The task is to find the biaxial strain in the (10-10) plane at which AlB2 (P6/mmm) has a maximum zone-centre phonon frequency without LO shift of 987.94 cm⁻¹, within 0.70 cm⁻¹. The runs use PBEsol in VASP 6.6.1. The set of possible settings is fixed. It consists of 0, +0.75, +1.5 and +2.25 %.

The first run is at +2.25 %. It gives 975.03 cm⁻¹. A value that is too low at an end setting leaves one direction open. The search takes that direction. +1.5 % gives 978.94 cm⁻¹. The last two runs define a straight line. It hits the target near -0.23 %. The run at 0 %, the nearest setting, gives 988.28 cm⁻¹. This lies within the tolerance. The search ends.